The question is at which biaxial strain in the (100) plane the effective electron mass of HfWO5 (C2) equals 1.897 mₑ, to within 0.004 mₑ. It is answered by PBEsol calculations carried out in VASP. Runs are available only at the following settings: 0, +1.2, +2.4 and +3.6 %.

The first run is made at 0 % and gives 1.972 mₑ. The initial run, at the outermost available setting, gave a value that is too high. One side of the range is left. +1.2 % is tried next and yields 1.898 mₑ. This meets the target within the tolerance, which concludes the search.